The goal is a crystal with a mean nearest-neighbour distance of 2.148 Å. A deviation of up to 0.030 Å is accepted. There are 12 crystals of space group P3m1 to choose from. We calculate them one by one with LDA in CP2K 2026.2.

The mean atomic mass of each candidate is already known. The table lists it.

```
candidate	mean atomic mass (u)
AlGaBN3	24.9
Mg3Te2Se	67.8
AlGePbH	77.0
Si5C	25.4
Ga3SbAs4	78.8
GaBSbN	54.1
Bi2SbTe3	153.8
Hg3TeSe2	147.9
B2TeC	40.3
Ge4TeSe3S4	65.3
Al2GaP3	36.1
Al2GaInN4	36.8
```

Among crystals of space group P3m1, earlier results link a higher mean atomic mass to a larger mean nearest-neighbour distance in most cases. This guides the search.

First comes Mg3Te2Se. Its result is 2.665 Å. This is too high. So a crystal with a lower mean atomic mass is next: AlGaBN3, with a mean atomic mass of 24.9 u. It gives 1.722 Å. By a straight line through the last two results, the target needs a mean atomic mass of about 44.3 u. We pick B2TeC, whose mean atomic mass of 40.3 u is closest. It gives 1.791 Å. The value falls short of the target. A higher mean atomic mass is called for. Ge4TeSe3S4 has 65.3 u and gives 2.493 Å. From the last two results, a linear estimate gives a mean atomic mass of about 53.0 u. Among the remaining crystals, GaBSbN is nearest, at 54.1 u. The calculation gives 2.168 Å. GaBSbN gives 2.168 Å, which meets the target of 2.148 Å.